Minimum direct gap of ZrSiC2 (P6_3mc) as a function of biaxial strain in the (0001) plane

At which biaxial strain in the (0001) plane does the minimum direct gap of ZrSiC2 (P6_3mc) reach 0.830 eV, within 0.005 eV? Calculations with LDA in GPAW answer this. Structures used here come from an earlier relaxation with PBE. The available settings are limited to -0.75, 0, +0.75 and +1.5 %.

The run at 0 % comes first and gives 0.842 eV. The value is above the target. To find the direction, a second run is made at -0.75 %, giving 0.815 eV. Settings -0.75 % and 0 % are neighbours, and the target of 0.830 eV lies between their results. Neither result falls within the tolerance. The closest is 0 %, with 0.842 eV. A linear interpolation between the two reaches the target at about -0.33 %.